The target is a strain normal to the plane of -2.328 % for HfSiSnO6 (P2), with a tolerance of 0.200 %. The biaxial strain in the (001) plane is varied between runs, each calculated with PBEsol in SIESTA. At settings other than -2, -1, +1 and +2 %, no runs could be done.

Starting at -2 %, one obtains 2.299 %.

It is known that a crystal that is stretched in a plane usually gets thinner across it. With the current value too high, the search therefore moves to -1 %, where the result is 1.167 %.

A linear estimate from the last two results places the target near +2.1 %. The run is made at +2 %, the closest available setting, and yields -2.310 %.

With this value the tolerance is met, and the search is complete.